Finding the thickness of a film with (10-10) faces that gives AlP (wurtzite) a chosen mean nearest-neighbour distance

Calculations with PBEsol in the unnamed plane-wave code are used to find out at which thickness of a film with (10-10) faces the mean nearest-neighbour distance of AlP (wurtzite) equals 2.340 Å, within 0.002 Å. Only the following settings are available for runs: 6.7, 10, 13.4 and 16.7 Å.

The run at 10 Å comes first and gives 2.322 Å.

Too low, but a single point says nothing about the slope. We therefore run at 6.7 Å, which gives 2.304 Å.

The last step went the wrong way, so we try 13.4 Å, on the other side. This gives 2.333 Å.

The change was in the right direction but too small. Going further, to 16.7 Å, we find 2.340 Å.

That is within the tolerance, and the search is complete.